# Searching sheets that contain platinum for a target ionisation energy

To identify which of 9 sheets that contain platinum has an ionisation energy of 4.94 eV within 0.07 eV, we calculate the candidates one at a time with r2SCAN in GPAW 26.7.0.

For each candidate, the mean nearest-neighbour distance is known from earlier calculations and appears in the table below.

| candidate | mean nearest-neighbour distance (Å) |
|---|---|
| PtSnTe4 | 2.74 |
| PtS2 | 2.39 |
| PtTe2 | 2.68 |
| Pt2SnTe6 | 2.71 |
| HfPtS4 | 2.44 |
| Zr3PtSeS7 | 2.48 |
| PtSn3S8 | 2.47 |
| ZrPtSe2S2 | 2.47 |
| Pt2SnTe2Se2S2 | 2.51 |

We rely on earlier results for sheets that contain platinum, in which a larger mean nearest-neighbour distance mostly accompanies a lower ionisation energy, to select among the candidates. The first candidate, Pt2SnTe2Se2S2, gives 5.84 eV. To bring the value down, we select PtTe2, whose mean nearest-neighbour distance of 2.68 Å is larger, and obtain 4.92 eV. With this result, the search finds the crystal that matches the target of 4.94 eV.